Sifting through crystals of four elements in pursuit of a given minimum direct gap

Among 11 crystals of four elements, is there one whose minimum direct gap comes to 0.889 eV, within 0.100 eV? The minimum direct gap of each candidate is worked out in turn, using LDA in VASP. The volume per atom of every candidate is known from earlier calculations and is listed here.

| candidate | volume per atom (Å³) |
|---|---|
| ZrHfSi2O8 (C222) | 11.1 |
| BaSrZr2O6 (Fm-3m) | 14.1 |
| MgZrInIr (F-43m) | 17.2 |
| ScAl2BiO6 (P4/mmm) | 9.8 |
| Sr2HfSnO6 (Fm-3m) | 13.3 |
| ZnAg2SiSe4 (I-4) | 22.8 |
| CsBa2PBr2 (P-6m2) | 36.7 |
| Al2GaInN4 (P3m1) | 11.6 |
| Ba2YGaTe5 (Cmc2_1) | 33.4 |
| YScAlN3 (Imm2) | 11.2 |
| ScAl2InAs4 (P3m1) | 24.8 |

Looking at earlier results for crystals of four elements, a larger volume per atom generally comes with a smaller minimum direct gap. This trend, limited to crystals of four elements, shapes the search.

The search opens with ZrHfSi2O8, and the result is 3.695 eV. The last result is too high. Going to a larger volume per atom means Ba2YGaTe5, with 33.4 Å³, and its result is 0.249 eV. Too low, so we turn to a smaller volume per atom, choosing ScAl2InAs4 (24.8 Å³), which gives 0.951 eV. This crystal is the one the search set out to find.